### A target longitudinal speed of sound among crystals of space group P2_13

We look for a longitudinal speed of sound of 7.623 km/s, within 0.200 km/s, among 11 crystals of space group P2_13. The candidates are calculated one after the other with PET-OMAD-S, run in UPET. The mean atomic mass is already known for every candidate. It is listed below.

| candidate | mean atomic mass (u) |
|---|---|
| PdAsS | 71.13 |
| IrSbSe | 130.98 |
| PdBiSe | 131.46 |
| PdSi | 67.25 |
| IrSbS | 115.35 |
| NiBiSe | 115.55 |
| IrAsSe | 115.37 |
| FeSi | 41.97 |
| NiAsS | 55.23 |
| PtBiSe | 161.01 |
| CoSi | 43.51 |

We can make use of earlier results for crystals of space group P2_13. In those, the mean atomic mass and the longitudinal speed of sound mostly move in opposite directions, so a higher mean atomic mass points to a lower longitudinal speed of sound. We begin with IrSbSe. Its longitudinal speed of sound comes out as 4.625 km/s. We are below the target, so the next crystal should have a lower mean atomic mass. FeSi fits, with 41.97 u, and gives 7.666 km/s. This crystal meets the target of 7.623 km/s. The search took two runs.